The question is which of 11 crystals that contain barium has a basal-plane lattice thermal conductivity at 300 K of 5.43 W/(m K), within 0.10 W/(m K). The basal-plane lattice thermal conductivity at 300 K is calculated for one candidate at a time with PET-OMat-S in UPET.

The candidates and their known mean atomic masses are:

```
candidate   structure  mean atomic mass (u)
Ba2TiSnO6        P4mm                  53.7
BaCaLi2Bi2      P-3m1                 101.5
BaZn2P2         P-3m1                  66.0
BaLiAs          P-6m2                  73.1
BaCa2As2        P-3m1                  73.5
Ba2SnO4        I4/mmm                  65.3
Ba2HfTiO6        P4mm                  59.7
BaMg2As2        P-3m1                  67.2
BaCd2P2         P-3m1                  84.8
Ba2ZrTiO6        P4mm                  51.0
Ba2PBr           R-3m                  96.4
```

Among crystals that contain barium, the mean atomic mass and the basal-plane lattice thermal conductivity at 300 K have mostly moved in opposite directions in earlier results: where the mean atomic mass is higher, the basal-plane lattice thermal conductivity at 300 K is usually lower. The search uses this as a guide.

I start with Ba2PBr, which gives 1.92 W/(m K). Too low, so I pick Ba2TiSnO6, whose mean atomic mass is lower at 53.7 u. Its result is 5.42 W/(m K). So this is the crystal that fits the target of 5.43 W/(m K). The search ends after two runs.